**Biaxial strain in the (001) plane needed to reach a target band gap in CaLiN (Pnma)**

At which biaxial strain in the (001) plane does the band gap of CaLiN (Pnma) reach 2.516 eV, within 0.005 eV? This is answered here by calculations with HSE06@PBE in GPAW. All structures were first relaxed with PBEsol. Only then were the listed properties calculated, with a different method. The runs were limited to -2, -1, 0, +1 and +2 %, and any answer has to be chosen from among these settings.

We begin at 0 %, where the calculation gives 2.548 eV. The value is above the target. One run alone does not show the direction, so we try -2 % next and obtain 2.587 eV.

From the last two runs, a linear estimate places the target at roughly +1.6 %. The next run is at +2 %, the closest available setting, and yields 2.487 eV. Drawing a straight line through the last two points gives about +0.8 % for the target. The nearest setting we can use is +1 %. It gives 2.519 eV. That result is close enough to the target of 2.516 eV, and no further runs are needed.